Here we have 8 crystals that contain titanium. We want one whose minimum direct gap is 2.3 eV, give or take 0.1 eV. The runs use r2SCAN+SOC in VASP 6.6.1, one candidate at a time. The structures used here come from an earlier relaxation with r2SCAN.

For each candidate we already know the mean atomic mass:

```
candidate,mean atomic mass (u)
BaTiO3 (cubic perovskite),46.6
TiMnAlPt (F-43m),81.2
MgTiN2 (P3m1),25.0
TiPt2SnS8 (C2/m),67.8
TiSnF6 (Fm-3m),35.1
TiFe2Si (Heusler),46.9
TiO2 (Pbcn),26.6
TiO2 (fluorite),26.6
```

Among crystals that contain titanium, a higher mean atomic mass mostly goes with a smaller minimum direct gap. Earlier results show this. It guides our choice.

The search begins with TiO2 (Pbcn), which gives 3.0 eV. This is too high. So we pick a crystal with a higher mean atomic mass: BaTiO3, with 46.6 u. It gives 2.2 eV. With this crystal the search is complete.